Matching a required formation energy within a set of crystals of space group P2_1/c

Among 11 crystals of space group P2_1/c, we look for one whose formation energy is -0.429 eV/atom, to within 0.100 eV/atom. Each candidate is calculated in turn with MACE-MPA-0, using MACE 0.3.16.

The table below lists the mean nearest-neighbour distance of each candidate, as known from earlier calculations.

```
candidate,mean nearest-neighbour distance (Å)
K2Zn2O3,2.17
CoSb2,2.54
RhAs2,2.46
HfSnO4,2.09
CoCuTe4,2.61
TiSnO4,2.01
K2SnI6,3.08
TiO2,1.92
NbGaO4,2.01
BaZrAl2O6,1.89
SiAs2O7,1.72
```

Earlier results for crystals of space group P2_1/c show that those with a larger mean nearest-neighbour distance mostly have a higher formation energy. This guides the choice of the next candidate. For CoSb2, the first candidate, the calculation gives a formation energy of -0.183 eV/atom. The result lies above the target. We therefore turn to a crystal with a smaller mean nearest-neighbour distance, namely RhAs2 (2.46 Å), and obtain -0.499 eV/atom. The result meets the target of -0.429 eV/atom within the tolerance, and this crystal is the one sought.